To find which of 14 crystals that contain arsenic reaches a mean nearest-neighbour distance of 2.1065 Å within 0.0500 Å, calculations with PBEsol in SIESTA are made candidate by candidate. Already known for each candidate is the mean atomic mass, given in the following table.

```
candidate   structure  mean atomic mass (u)
GaInAsP         P-4m2                    73
AlBAsN            R3m                    32
K2HgAs       P6_3/mmc                    88
AsTe         P6_3/mmc                   101
TiCdAsP           R3m                    67
Ga2AsN         Pmn2_1                    57
In3As2P         I-4m2                    88
In5BSbAs4P         Pm                    86
AlB2AsP2        I-4m2                    31
InBSbAs          Pmm2                    81
Al3Sb2As         P3m1                    67
LaAs        NiAs type                   107
Ga2In2As3P       Pmm2                    78
Li6NbAsO8          P2                    21
```

For crystals that contain arsenic, earlier results indicate that the mean nearest-neighbour distance is mostly larger where the mean atomic mass is higher. The search uses this as a guide.

First comes GaInAsP, with a mean nearest-neighbour distance of 2.4816 Å. Too high a result calls for a lower mean atomic mass, and Ga2AsN, with 57 u, gives 2.0833 Å. Since this is within the tolerance of the target value, this crystal is the one that was looked for, found after two runs.